Here is the question. Which of these 13 films with (001) faces has a surface energy of 0.89 J/m², within 0.07 J/m²? We calculate the surface energy one candidate at a time, with PBE in Quantum ESPRESSO. First, the known values. Earlier calculations give each candidate's mean nearest-neighbour distance, as listed here.

```
candidate     crystal structure    film  mean nearest-neighbour distance (Å)
Ag(001)                     fcc   6.2 Å                                2.903
SiC(001)              rock salt   8.1 Å                                2.022
LiAg(001)              I4_1/amd   9.1 Å                                2.778
Ni3Pt(001)                 C2/c   7.3 Å                                2.482
K2SnTe3(001)               Cmce   4.4 Å                                2.998
LiInO2(001)            I4_1/amd   9.5 Å                                2.177
LaSe(001)             rock salt  15.3 Å                                3.002
WSBr(001)                 F-43m  15.1 Å                                2.492
AuSn4(001)                 Ccce   6.6 Å                                2.742
In(001)                  I4/mmm   6.9 Å                                3.362
Ba2RuO4(001)             I4/mmm  13.6 Å                                2.240
Zr2TiC3(001)               Immm   4.9 Å                                2.213
CuS(001)                   Cmcm  21.9 Å                                2.213
```

Here is a rule of thumb for films with (001) faces. When the mean nearest-neighbour distance is larger, the surface energy is mostly lower. Earlier results support this, and we use it to choose.

First up is Ni3Pt(001), which gives 2.06 J/m².

The result is too high, so the next mean nearest-neighbour distance should be larger. LaSe(001) has 3.002 Å. It gives 0.44 J/m².

Draw a straight line through the last two results. It puts the target at a mean nearest-neighbour distance of about 2.858 Å. Of the crystals left, Ag(001) comes nearest, at 2.903 Å. It gives 0.85 J/m².

This meets 0.89 J/m² within the tolerance. So the search has found its crystal.